Among 13 crystals that contain tin, one with an effective hole mass of 2.2 mₑ within 0.1 mₑ is sought. revPBE calculations in SIESTA, one candidate at a time.

The band gap of the candidates, from earlier calculations:

| candidate | structure | band gap (eV) |
|---|---|---|
| Al2Ga2SnO8 | C2/m | 2.2 |
| Si3SnO8 | R3m | 2.7 |
| Ti2SnPbO6 | P4/mmm | 1.3 |
| SnSiO3 | cubic perovskite | 0.5 |
| Sr2HfSnN4 | C2/m | 0.9 |
| Ba2ZrSnO6 | P4/mmm | 1.4 |
| CdSnSeS | Pmm2 | 0.6 |
| Ca2ZrSnO6 | P4/mmm | 2.0 |
| Si3SnO8 | P2/m | 2.3 |
| Si3SnS8 | C2 | 2.1 |
| Ge2Sn2Te3Se | Cm | 0.5 |
| BaAg2SnS4 | I222 | 0.6 |
| Zr2GeSnO8 | I-42m | 1.9 |

Among crystals that contain tin, those with a larger band gap have mostly had a larger effective hole mass in earlier results, which guides the search.

For SnSiO3, the first candidate, effective hole mass is 0.4 mₑ. Since the target is undershot, the next candidate is Al2Ga2SnO8, whose band gap is larger at 2.2 eV, and it returns 2.9 mₑ. The last two results, joined linearly, point to a band gap of about 1.7 eV. Of those left, Zr2GeSnO8 is closest (1.9 eV). Result 2.2 mₑ. Close enough to 2.2 mₑ, so this is the crystal sought.